The question here is which of 12 chlorine-doped crystals has a change in volume per atom of 0.947 %, within 0.200 %, with the change in volume per atom calculated for one candidate at a time at the PBEsol level in the unnamed plane-wave code.

For each of the candidates, the distance to the site's neighbours has already been calculated in earlier work, and these values are collected in the table below.

<table>
<tr><th>candidate</th><th>crystal structure</th><th>defect</th><th>mean distance to neighbours (Å)</th></tr>
<tr><td>MgHgTe2</td><td>I-42d</td><td>Cl-doped, cell of 40 atoms</td><td>3.06</td></tr>
<tr><td>Cd5Te2SeS2</td><td>R3m</td><td>Cl-doped, cell of 30 atoms</td><td>2.82</td></tr>
<tr><td>Mg2Pb4Se3S3</td><td>Cm</td><td>Cl-doped, cell of 24 atoms</td><td>3.07</td></tr>
<tr><td>Sr2TiGeO6</td><td>Fm-3m</td><td>Cl-doped, cell of 40 atoms</td><td>2.26</td></tr>
<tr><td>Mg6TeSeS4</td><td>P3m1</td><td>Cl-doped, cell of 48 atoms</td><td>2.66</td></tr>
<tr><td>ZnAlNO</td><td>Pmc2_1</td><td>Cl-doped, cell of 32 atoms</td><td>2.32</td></tr>
<tr><td>CaTiGeO5</td><td>C2/c</td><td>Cl-doped, cell of 32 atoms</td><td>2.18</td></tr>
<tr><td>ZnAg2GeSe4</td><td>I-4</td><td>Cl-doped, cell of 32 atoms</td><td>2.66</td></tr>
<tr><td>LuScSi2O7</td><td>C2</td><td>Cl-doped, cell of 33 atoms</td><td>2.73</td></tr>
<tr><td>FeSbO4</td><td>Cmmm</td><td>Cl-doped, cell of 24 atoms</td><td>2.41</td></tr>
<tr><td>ZrHfGe2O8</td><td>I-4</td><td>Cl-doped, cell of 24 atoms</td><td>2.34</td></tr>
<tr><td>HfNbCN</td><td>R3m</td><td>Cl-doped, cell of 28 atoms</td><td>2.52</td></tr>
</table>

Earlier results for chlorine-doped crystals show that those with a larger distance to the site's neighbours mostly have a smaller change in volume per atom, and this trend guided the choice of candidates. The search starts with Cl-doped Sr2TiGeO6, for which the calculation gives 3.809 %. As the result exceeds the target, the search turns to a crystal with a larger distance to the site's neighbours, namely Cl-doped Mg6TeSeS4 (2.66 Å), and obtains 0.945 %. As this result meets the target within the tolerance, this crystal is the one being looked for, and the search was complete after two runs.